The task: find the share of Sc replaced by Al at which Sc3InN4 (Cmmm) has a formation energy of -0.746 eV/atom, give or take 0.020 eV/atom. Calculations with SevenNet-l3i5, run in SevenNet 0.13.0, will answer it. Before you choose, check which settings are available. The calculations exist only for 0, 33.3, 66.7 and 100 %.

Our first try is at 0 %, and it gives -1.372 eV/atom.

With the first run at the end of the range and its value too low, the settings on one side are all that is left. The run with 66.7 % gives -0.818 eV/atom.

We are moving the right way but have not arrived. A run further on, at 100 %, gives -0.698 eV/atom.

Neighbouring settings 66.7 % and 100 % bracket the target of -0.746 eV/atom, yet neither comes within the tolerance, so no setting works here. Of the two, 100 % comes closest, giving -0.698 eV/atom. Drawing a straight line between the two results, we would reach the target at about 87 %.